A screen of crystals of two elements by volume per atom

Which of 12 crystals of two elements has a volume per atom of 25.9 Å³, within 0.9 Å³? The volume per atom is calculated for one candidate at a time. The calculations use PBE in the unnamed code. For each candidate, the mean atomic mass is known in advance. It is shown below.

```
candidate           mean atomic mass (u)
TaSi2 (CdI2 type)                  79.04
MgB (CsCl type)                    17.56
C2N (P-1)                          12.68
YbH3 (Imm2)                        44.02
Si2Ge (Imma)                       42.93
PbS5 (F-43m)                       61.25
Sn4H (I4/mmm)                      95.17
MnSb (zinc blende)                 88.35
Ag3O (I4/mmm)                      84.90
AgCl (rock salt)                   71.66
Ca2B5 (P6/mmm)                     19.17
AuS2 (Pnnm)                        87.03
```

The choice is guided by earlier results. In crystals of two elements, the mean atomic mass and the volume per atom mostly rise together. A higher mean atomic mass points to a larger volume per atom. First comes AgCl. Its result is 22.1 Å³. The value falls short. So the search moves to a higher mean atomic mass. Next is Ag3O, with 84.90 u. It yields 15.7 Å³. The result for Ag3O moved away from the target. This goes against the rule of thumb. So the mean atomic mass is not all that counts. The search goes on. Being below the target, this points to a higher mean atomic mass, so we try Sn4H at 95.17 u. It yields 25.6 Å³. The search ends here. This crystal is the one sought.